# Finding the right biaxial strain in the (001) plane for a target density of Ba2TiNbO6 (P4/mmm)

For Ba2TiNbO6 (P4/mmm), which biaxial strain in the (001) plane brings the density to 6.134 g/cm³, give or take 0.020 g/cm³? We find out by running PET-OMat-S in UPET. Calculations can be done at -2, -1, 0, +1 and +2 % and at no other settings.

Starting at 0 %, we obtain 6.170 g/cm³. The current value is too high. From physics, stretching a crystal usually lowers its density, so the search moves on to +1 %. The result is 6.090 g/cm³. So the search ends without a match. Between 0 % and +1 % the result crosses 6.134 g/cm³, yet both results miss the tolerance. We report 0 %, which gives 6.170 g/cm³, as the closest. A linear estimate puts the target at about +0.4 %.